The Poisson's ratio of ZnGeP2 (P-4m2) should come to 0.252, within 0.001. Runs with PBEsol in the unnamed code search for the share of Ge replaced by Si that gives it. Calculations can be done at 0, 33.3, 66.7 and 100 % and at no other settings.

First run at 66.7 %: 0.255. This is above the target. With a single run the direction is unclear, so 0 % is tried next: 0.248. A straight line through the last two runs reaches the target at about 38 %. The nearest available setting, 33.3 %, gives 0.252. With this result inside the tolerance, the search is complete.